# Reaching a target volume per atom in Co11Ru (Pmm2) by adjusting the biaxial strain in the (001) plane

Which biaxial strain in the (001) plane gives Co11Ru (Pmm2) a volume per atom of 10.743 Å³, within 0.020 Å³? Calculations with PBE, carried out in the unnamed plane-wave code, settle this. Runs can be carried out at -3, -2, -1 and 0 %, and at no other setting.

A first run at 0 % gives 11.157 Å³. The value so far is too high. It is known that stretching a crystal usually gives it more volume. The next run therefore uses −2 %, which gives 10.886 Å³. Fitting a straight line through the last two runs suggests about −3.1 %. At −3 %, the nearest available setting, the value is 10.756 Å³. This result is within the tolerance. No further run is needed.